Candidates are calculated one after another until one has a formation energy of −2.0859 eV/atom, within 0.1000 eV/atom. The pool holds 15 crystals of space group C2/c. The method is PBE in VASP 6.6.1.

The mean nearest-neighbour distance of every candidate is known from earlier calculations. It is listed below.

| candidate | mean nearest-neighbour distance (Å) |
|---|---|
| Hg2As3I | 2.658 |
| CoNiRuGe6 | 2.477 |
| LiAuSe2 | 2.540 |
| NaAlSi2O6 | 1.730 |
| ScTaO4 | 1.956 |
| LiAuS2 | 2.396 |
| Cd2P3Cl | 2.412 |
| Li2PbO3 | 2.169 |
| PtRu2 | 2.695 |
| Sc3AlInN5 | 2.177 |
| BaNaCuO2 | 2.083 |
| MgRuO3 | 1.963 |
| MgGeO3 | 1.820 |
| KMnS2 | 2.470 |
| Zr2HfCN2 | 2.285 |

Among crystals of space group C2/c, a larger mean nearest-neighbour distance mostly goes with a higher formation energy. This rule comes from earlier results. It is used to pick the next candidate.

1. The search starts with CoNiRuGe6. The result is −0.1331 eV/atom.
2. This is above the target. The next candidate should have a smaller mean nearest-neighbour distance. The choice is MgGeO3 (1.820 Å), which gives −2.1535 eV/atom.

This crystal is the one that was looked for.